Finding the share of S replaced by Te that gives BaS (rock salt) a chosen lattice parameter a

The target is a lattice parameter a of 6.8967 Å for BaS (rock salt), with a tolerance of 0.0300 Å. Runs with PET-OMAD-S in UPET 0.3.1 are made at different values of the share of S replaced by Te until it is met. The accessible settings are limited to 0, 25, 50, 75 and 100 %.

Starting at 50 %, the calculation returns 6.6795 Å. The value so far falls short of the target. To find the direction, a second run is made at 0 %, which gives 6.3456 Å. A linear estimate from the last two results points to about 83 %. The closest setting that can be used is 75 %. It yields 6.8167 Å. The last change brought the value closer without reaching the target. A further step to 100 % gives 6.9446 Å. No available setting meets the target of 6.8967 Å. The results for 75 % and 100 % lie on either side of it. 100 % comes closest, at 6.9446 Å. Linear interpolation places the target near 91 %.